### Films with (100) faces: identification of a crystal with a specified ionisation energy

A crystal with an ionisation energy of 5.216 eV (tolerance 0.100 eV) is sought among 11 films with (100) faces. Each candidate is calculated in turn, using LDA in VASP.

Values of band gap for the candidates are known from earlier calculations and are given in the following table.

```
candidate         crystal structure                     film  band gap (eV)
Li2LuCl5(100)                  I4/m                    8.1 Å            3.5
Ga3SbAsP(100)                  Imm2                    4.0 Å            0.8
In3AsP2(100)                   Imm2                    4.2 Å            1.5
Zn3SeS2(100)                   Imm2                    5.7 Å            2.0
AlGa3O6(100)                      –  12 Å, Al at the surface            2.7
Sc3Ga2N5(100)                  C2/m                    3.5 Å            0.3
Si2Ge2SnC(100)                 Imm2                    3.8 Å            0.8
SiGeO4(100)                  Pmn2_1                    4.1 Å            0.5
Al2O3(100)                     C2/m                   22.7 Å            4.4
CdSb(100)                      Pbca                   12.8 Å            0.6
Cs2TiIBrCl4(100)               I4mm                    3.7 Å            1.6
```

Previous results show that, for films with (100) faces, the band gaps and ionisation energies mostly rise together: a larger band gap goes with a higher ionisation energy. The choice was made accordingly.

Starting with Li2LuCl5(100), an ionisation energy of 7.688 eV is obtained. Above target, hence a candidate with a smaller band gap: SiGeO4(100) (band gap 0.5 eV) gives 7.506 eV. The value exceeds the target. A smaller band gap is chosen, that of Sc3Ga2N5(100) (0.3 eV), giving 5.179 eV. This crystal is the one sought, and the search ends here.